## Searching among point defects in crystals that contain aluminium for a crystal with a chosen maximum gap near the Fermi level

Among 14 point defects in crystals that contain aluminium, one with a maximum gap near the Fermi level of 3.208 eV within 0.200 eV is sought. The calculations use PBEsol in VASP 6.6.1, one candidate at a time.

From earlier calculations, distance to the site's neighbours is already known for each candidate:

| candidate | crystal structure | defect | mean distance to neighbours (Å) |
|---|---|---|---|
| Al3InSb4 | P-43m | As-doped, cell of 32 atoms | 2.546 |
| Al2O3 | R-3c | Si-doped, cell of 40 atoms | 2.023 |
| Al2Ga2As3P | Pm | Si-doped, cell of 32 atoms | 2.364 |
| K2Al2Sb2O7 | P-3m1 | Si-doped, cell of 26 atoms | 1.660 |
| AlN | wurtzite | 5.56% C | 1.956 |
| AlGaO3 | R32 | 8.33% F | 2.124 |
| AlAs | wurtzite | Sn-doped, cell of 36 atoms | 2.658 |
| AlBiO3 | R3c | 12.5% Sn | 2.039 |
| MgAl2C2 | P-3m1 | 8.33% P | 2.363 |
| Al3Ga2As5 | R3m | Si-doped, cell of 30 atoms | 2.399 |
| ScAl3O6 | R3 | Zn-doped, cell of 40 atoms | 2.098 |
| AlB2AsP2 | Imm2 | Si-doped, cell of 30 atoms | 2.294 |
| Al2InAs3 | P3m1 | Zn-doped, cell of 24 atoms | 2.457 |
| Al2GaInN4 | Pm | Si-doped, cell of 32 atoms | 1.777 |

For point defects in crystals that contain aluminium, earlier results indicate that maximum gap near the Fermi level mostly falls where distance to the site's neighbours is larger. The search uses this to pick candidates.

The first candidate is As-doped Al3InSb4, with a maximum gap near the Fermi level of 0.803 eV.

The value lies below the target. A candidate with a smaller distance to the site's neighbours is needed. Zn-doped ScAl3O6, at 2.098 Å, gives 5.011 eV.

Next, Si-doped AlB2AsP2 is chosen, since its distance to the site's neighbours of 2.294 Å lies nearest to the 2.290 Å given by a straight line through the last two results. It gives 0.214 eV.

Joining the last two results by a straight line gives a distance to the site's neighbours of about 2.172 Å. AlGaO3 with 8.33% F, with 2.124 Å, is nearest among those left and yields 3.207 eV.

With this result the crystal that was looked for has been found.